We want the biaxial strain in the (001) plane at which InTe (C2/m) has a mean nearest-neighbour distance of 2.8624 Å, within 0.0030 Å. To find it, runs are made with PBE+D3(BJ) in VASP. Calculations can be run only at the following settings: -4.5, -3, -1.5 and 0 %.

The first run, at −4.5 %, gives 2.8292 Å. The current value is too low. It is known that stretching a crystal usually moves its atoms apart, so the appropriate next step is −3 %, for which the value is 2.8468 Å.

Drawing a straight line through the last two results, we expect the target at about −1.7 %. The nearest setting we can use is −1.5 %. It gives 2.8634 Å. This is within the tolerance of the target, and the search is complete.